**Mean nearest-neighbour distance of AlIn3O6 (R3) against biaxial strain in the (0001) plane, aiming for a target value**

Aim: find the biaxial strain in the (0001) plane at which AlIn3O6 (R3) has a mean nearest-neighbour distance of 2.0021 Å, within 0.0020 Å. The runs use MACE-MPA-0 in MACE. The set-up allows -3.6, -2.4, -1.2 and 0 % only, so any answer has to come from one of these.

The first run, at -3.6 %, gives 1.9805 Å.

Because stretching a crystal usually moves its atoms apart, and the current value is too low, -1.2 % is the setting to try next. It gives 2.0010 Å.

This meets the target of 2.0021 Å to within the tolerance, and the search ends.